Dependence of the volume per atom of PdPt (R-3m) on the biaxial strain in the (0001) plane and search for a target value

The question addressed here is which biaxial strain in the (0001) plane yields a volume per atom of 14.589 Å³ for PdPt (R-3m), within 0.020 Å³. It is answered by PBEsol calculations in VASP 6.6.1. Runs are possible at -3, -2, -1 and 0 % only, and no other settings were considered.

The search is started at 0 %, which yields 14.730 Å³.

It is known that stretching a crystal usually gives it more volume. With the value so far too high, −2 % was therefore calculated next, giving 14.458 Å³.

A straight line through the last two results reaches the target at about −1.0 %. The nearest available setting, −1 %, gives 14.593 Å³.

This result meets the target within the tolerance. The search was accordingly concluded, three runs having been made in all.